Locating a target value of effective electron mass among crystals that contain magnesium

We sought, among 13 crystals that contain magnesium, a crystal with an effective electron mass of 0.109 mₑ, within 0.020 mₑ. The effective electron mass was calculated for one candidate at a time with LDA in SIESTA 5.4.2. Structural relaxation had been carried out with PBE before the present calculations.

Earlier calculations provide the band gap for every candidate. These values are collected in the following table.

```
candidate           band gap (eV)
MgSi2SnO7 (C2)               3.09
Mg2Zn2TeSe3 (P3m1)           0.60
Mg2ScGa3O8 (Cm)              2.39
Mg3Cd3TeS5 (P31m)            1.54
Mg2Cd3HgTe6 (Cm)             0.70
MgCd3HgTe5 (Imm2)            0.42
MgZn5O6 (P3m1)               1.06
MgZnSi2O6 (R3)               4.35
Mg4ScNbO8 (I-4)              3.38
Mg3Cd3Te5S (P31m)            1.15
MgHf2ZnO6 (Pmc2_1)           3.52
Li2MgPbP2O8 (P-3)            4.65
Mg2Zn2CdO5 (R3m)             0.65
```

For crystals that contain magnesium, earlier calculations indicate that the effective electron mass is mostly larger where the band gap is larger. This relation informed the order in which candidates were examined.

1. The first candidate is MgSi2SnO7, for which the effective electron mass comes out at 0.448 mₑ.
2. As the result exceeds the target, we turned to Mg2Zn2TeSe3, whose band gap is smaller (0.60 eV). The calculated value is 0.115 mₑ.

This is the crystal sought, identified after two runs.